Using MACE 0.3.16 with MACE-MPA-0, candidates among 12 crystals of space group Imm2 are calculated one by one until one has a Debye temperature of 503.1 K, within 10.0 K.

Earlier calculations give the volume per atom of each candidate:

| candidate | volume per atom (Å³) |
|---|---|
| NiCuRu | 12.3 |
| Nb2V2CN3 | 10.1 |
| HfNb2VSi8 | 14.8 |
| CsRbAl2As2O7 | 19.0 |
| Hf2Ti2TaN5 | 10.7 |
| Mg7Se6S | 26.6 |
| MgZnCdO3 | 13.7 |
| Al5CoPd3 | 14.3 |
| Cd2MoC2 | 18.7 |
| ZrSi4Ge4C | 20.1 |
| Zn5TeSe2S2 | 23.4 |
| Ge2SeS3 | 20.7 |

Earlier results for crystals of space group Imm2 show that those with a larger volume per atom mostly have a lower Debye temperature. This guides the choice. The first calculation, for Mg7Se6S, gives 278.1 K. The result lies below the target. The next candidate therefore has a smaller volume per atom: HfNb2VSi8, at 14.8 Å³, which gives 502.4 K. That matches. Search done after two runs.